A target minimum direct gap among films with (110) faces

Search among 11 films with (110) faces for a minimum direct gap of 3.851 eV, within 0.100 eV. Each candidate is calculated separately with PBEsol, using VASP 6.6.1. Previous calculations provide the mean nearest-neighbour distance of all candidates. They are collected in the following table.

```
candidate     crystal structure                    film  mean nearest-neighbour distance (Å)
ZnSiP2(110)               I-42d                   3.8 Å                                 2.20
LaVO4(110)             I4_1/amd                   5.3 Å                                 1.82
TiRuTe(110)        half-Heusler                   8.6 Å                                 2.50
InN(110)            zinc blende                   3.5 Å                                 2.05
GaP(110)            zinc blende                  13.5 Å                                 2.34
InP(110)            zinc blende                  10.4 Å                                 2.53
LiZnP(110)                    –  8 Å, Li at the surface                                 2.40
AgInTe2(110)              I-42d                   6.8 Å                                 2.73
AgBr(110)             rock salt                  14.0 Å                                 2.77
ZnS(110)                      –  10 Å, S at the surface                                 2.28
SiO2(110)                     –  12 Å, O at the surface                                 1.73
```

Earlier results for films with (110) faces show that those with a larger mean nearest-neighbour distance mostly have a smaller minimum direct gap. This guides the choice of the next candidate. First candidate: ZnS(110), with 2.400 eV. Since the value is below the target, we move to a smaller mean nearest-neighbour distance and take LaVO4(110), whose mean nearest-neighbour distance is 1.82 Å. The result is 3.335 eV. To raise the result, SiO2(110) is taken next, with a smaller mean nearest-neighbour distance of 1.73 Å. It gives 3.892 eV. This is the crystal that was looked for. The search took three runs.